Finding the share of Si replaced by Ge at which NiPdIr2Si4 (Pm) reaches a target mean nearest-neighbour distance

At which share of Si replaced by Ge does the mean nearest-neighbour distance of NiPdIr2Si4 (Pm) come to 2.4256 Å, within 0.0030 Å? This was determined from PBEsol calculations in VASP 6.6.1. Within this study, runs can be made at 0, 25, 50, 75 and 100 % and at no other setting.

Our initial setting of 25 % gives 2.3854 Å. Being too low, the result alone does not indicate the way to go, so we tried 50 % next and obtained 2.3983 Å. That step was correct in direction but too short. At 75 %, further on, the result is 2.4115 Å. Moving further in the same direction, to 100 %, yields 2.4275 Å. No further settings were tried, as this value falls within the tolerance. The search thus required four runs. Between the runs, interpolation places 2.4256 Å at about 97.0 %.